The question is at which volume per atom the pressure of CdO (rock salt) reaches -0.1 GPa, within 0.5 GPa. Calculations with PBE+D4 in VASP are used to answer it. Calculations are available only at 12.451, 12.463, 13.201 and 13.466 Å³.

The initial run is made at 13.466 Å³ and gives -1.5 GPa. So far the value is too low. The relevant fact is that a smaller volume means a higher pressure. Accordingly, 12.463 Å³ is tried next. Its result is 10.6 GPa. The target lies between the results at 12.463 Å³ and 13.466 Å³. The next run is therefore at 13.201 Å³, between the two. It gives -0.2 GPa. This result is within the tolerance. No further run is needed. Interpolation between the calculated points gives about 13.1942 Å³ for a value of exactly -0.1 GPa.